The question for TaNbO5 (P2/m) is at which biaxial strain in the (001) plane its volume per atom reaches 16.6 Å³, within 0.1 Å³. We answer it with r2SCAN calculations in VASP. The calculations can only be run at the following settings: -2.4, -1.2, 0, +1.2 and +2.4 %.

We start at -1.2 % and obtain 16.9 Å³.

As stretching a crystal usually gives it more volume, and the present value is too high, the search moves towards -2.4 %. With this setting we obtain 16.6 Å³. This is within the tolerance of the target, so the search ends here.